The target is a mean nearest-neighbour distance of 2.7171 Å for CrSb (NiAs type), with a tolerance of 0.0020 Å. The setting varied is thickness of a film with (10-10) faces, and each point is calculated with PET-OMat-S in UPET. Calculations are available only at 3.5, 7, 10.4 and 13.9 Å.

At 7 Å, the first calculation yields 2.7103 Å. The value is too low, but a single point gives no direction. At 10.4 Å the result is 2.7167 Å. This meets the target within the tolerance, which ends the search.